For Ti2TeSe3 (P3m1), the question was at which share of Se replaced by S its volume per atom would equal 19.9 Å³, within 0.1 Å³. It was answered with PBE+D3(BJ) calculations run in GPAW 26.7.0. The settings open to the runs were limited to 0, 33.3, 66.7 and 100 %.

The search began at 33.3 %, which gave 21.4 Å³. The result lay above the target, and a second point was needed to find the direction. At 0 % the value was 22.2 Å³. The straight line through the two latest points met the target at about 96 %. At 100 %, the nearest available setting, the result was 19.9 Å³. That value was close enough to 19.9 Å³, and the search stopped there, having taken three runs.